Which of 12 crystals that contain phosphorus has a maximum zone-centre phonon frequency without LO shift of 408 cm⁻¹, within 7 cm⁻¹? We calculate the maximum zone-centre phonon frequency without LO shift one candidate at a time with PW91 in SIESTA. Earlier calculations provide the volume per atom for every candidate, as summarised below.

```
candidate         volume per atom (Å³)
Cd4PTe2Br (Pmm2)                 33.75
GaInSbP (Pmm2)                   28.59
GaIn2Sb2P (P3m1)                 31.34
AlInP2 (P-4m2)                   23.74
KHfPBr2 (P-6m2)                  31.43
WP (WC type)                     14.82
In2AsP (R3m)                     28.39
InAuP2 (P-4m2)                   23.42
TaPF (Cmmm)                      16.53
GaBP2 (R3m)                      16.39
AgP2 (P2_1/c)                    19.39
Al4As3P (Cm)                     23.06
```

Among crystals that contain phosphorus, a larger volume per atom has mostly gone with a lower maximum zone-centre phonon frequency without LO shift in earlier results, which helped direct the search.

For the first candidate, GaIn2Sb2P, the calculation gives 287 cm⁻¹.

The value falls short of the target, so the next candidate has a smaller volume per atom. This is AlInP2, with 23.74 Å³, and it gives 407 cm⁻¹.

That places it within the tolerance, and the search concludes after two runs.